## Search over share of Mg replaced by Ca for a chosen mean nearest-neighbour distance of MgHgO2 (R-3m)

At which share of Mg replaced by Ca does the mean nearest-neighbour distance of MgHgO2 (R-3m) reach 2.07 Å, within 0.01 Å? I answer this with revPBE0 calculations in the unnamed plane-wave code. The available settings are 0, 33.3, 66.7 and 100 %. I cannot run the calculation at any other value.

I start at 0 %, which gives 2.01 Å. Because the first run, at the end of the range, gave a value that was too low, I could only move in one direction. I chose 33.3 % and obtained 2.03 Å.

The straight line through the last two results crosses the target at about 100 %. At the nearest setting, 100 %, I get 2.07 Å. This result is close enough to the target of 2.07 Å, and I end the search after three runs.